**Finding a target band gap within crystals of space group P6_222**

Which of 8 crystals of space group P6_222 has a band gap of 8.624 eV, within 0.300 eV? The band gap is calculated for one candidate at a time with HSE06 in VASP 6.6.1. The geometries were taken from a preceding relaxation with r2SCAN. For all candidates, the mean atomic mass is known in advance, as given in the following table.

| candidate | mean atomic mass (u) |
|---|---|
| SnO2 | 50.2 |
| BeF2 | 15.7 |
| CrSi2 | 36.1 |
| TiO2 | 26.6 |
| GeO2 | 34.9 |
| CO2 | 14.7 |
| SiO2 | 20.0 |
| WAs2 | 111.2 |

Earlier results for crystals of space group P6_222 show a tendency for the band gap to be smaller when the mean atomic mass is higher. This is used to guide the selection.

1. For CrSi2, the first candidate, the band gap comes out as 1.401 eV.
2. This is too low, so a crystal with a lower mean atomic mass comes next: CO2, whose mean atomic mass is 14.7 u. It gives 8.503 eV.

The search thus ends with this crystal, which meets the target within the tolerance.